The question is simple to state: what biaxial strain in the (10-10) plane gives BaSi2 (CdI2 type) a minimum optical phonon frequency of 142.04 cm⁻¹, to within 0.50 cm⁻¹? Calculations with r2SCAN in the unnamed plane-wave code provide the answer. For this question, I am limited to -1.5, -0.75, 0, +0.75 and +1.5 %.

A run at +1.5 % comes first, and it yields 132.17 cm⁻¹. My first run used a setting at the end of the range, and its value came out too low. Only settings on one side remain, so I try 0 % next, which gives 138.54 cm⁻¹. Fitting a straight line through the two latest runs, I estimate -0.82 %. At -0.75 %, the closest setting available, the value is 140.57 cm⁻¹. From the last two runs, a straight line suggests about -1.29 %. I take -1.5 %, the nearest available setting, which gives 142.22 cm⁻¹. That meets the tolerance, and the search is complete.

Here, in the order in which I made them, are all the runs discussed so far.

```
strain (%)  min. optical phonon at Γ (cm⁻¹)
1.5                                  132.17
0                                    138.54
-0.75                                140.57
-1.5                                 142.22
```